**Finding a crystal with a wanted formation energy among crystals that contain titanium**

Using the unnamed code with r2SCAN, the formation energy is calculated for one candidate at a time, to find which of 15 crystals that contain titanium has a value of -0.63 eV/atom, within 0.10 eV/atom.

The following table shows the volume per atom of the candidates, which is known from earlier calculations.

| candidate | structure | volume per atom (Å³) |
|---|---|---|
| TiTaW2 | P4mm | 16.521 |
| TiAg3 | P4/mmm | 17.095 |
| HfTiPb2O6 | Pmm2 | 13.599 |
| TiNb5Ru7W | Amm2 | 15.540 |
| Ti2NbN3 | C2/m | 9.924 |
| ZrTi2Mo3N6 | P3m1 | 10.167 |
| Li2TiF6 | P4_2/mnm | 10.538 |
| TiNbV2O8 | Cmmm | 10.532 |
| HfTiN2 | R3m | 13.308 |
| Ca2ZrTiO6 | I4/m | 12.151 |
| Ti3Cd2Ni3Si | Amm2 | 14.691 |
| Zr2TiZn3N6 | P31m | 11.761 |
| Ti3In3Ir2 | P-62m | 17.660 |
| Hf3TiN4 | P4/mmm | 11.167 |
| TiNbPtRu | P4mm | 15.548 |

The choice of candidates was guided by a trend seen in earlier results for crystals that contain titanium: those with a larger volume per atom mostly have a higher formation energy. The first candidate is TiAg3, and its formation energy comes out as 0.06 eV/atom. The value is too high. The next choice is therefore TiNbPtRu, which has a smaller volume per atom of 15.548 Å³, and its result is -0.66 eV/atom. This is within the tolerance of the target, so this crystal is the one that was looked for.